One candidate at a time, LDA calculations in SIESTA give the maximum zone-centre phonon frequency without LO shift of 10 crystals that contain antimony, until one reaches 313 cm⁻¹ within 20 cm⁻¹.

The table lists the known mean atomic mass of every candidate.

\begin{tabular}{lr}
\hline
candidate & mean atomic mass (u) \\
\hline
AlBSb2 (R3m) & 70 \\
AlSb (zinc blende) & 74 \\
PtSb2 (Pa-3) & 146 \\
SrCaSbI (Pmmm) & 94 \\
BSbO4 (I4\_1/amd) & 33 \\
Al2SbAs (P-4m2) & 63 \\
PtSb2 (P-3m1) & 146 \\
GaBSbP (P3m1) & 58 \\
Bi3Sb (Pm) & 187 \\
LiSbS2 (Pmmm) & 48 \\
\hline
\end{tabular}

For crystals that contain antimony, earlier results show that a higher mean atomic mass mostly goes with a lower maximum zone-centre phonon frequency without LO shift, and the choice of candidates follows this. We start with Bi3Sb, which gives 121 cm⁻¹. The value is below the target. A candidate with a lower mean atomic mass, PtSb2 (Pa-3) at 146 u, gives 200 cm⁻¹. A straight line through the last two results puts the target at a mean atomic mass of about 87 u. Of those left, SrCaSbI comes nearest (94 u) and gives 176 cm⁻¹. The result for SrCaSbI runs against the rule of thumb and away from the target, showing that more than the mean atomic mass counts. The search goes on. Since the value falls short of the target, AlBSb2 follows, with a lower mean atomic mass (70 u) and a result of 561 cm⁻¹. A linear estimate from the last two results gives a mean atomic mass of about 85 u. The closest remaining candidate, AlSb at 74 u, yields 322 cm⁻¹. This is within tolerance of the target, 313 cm⁻¹, so this crystal is the one sought. The search took five runs.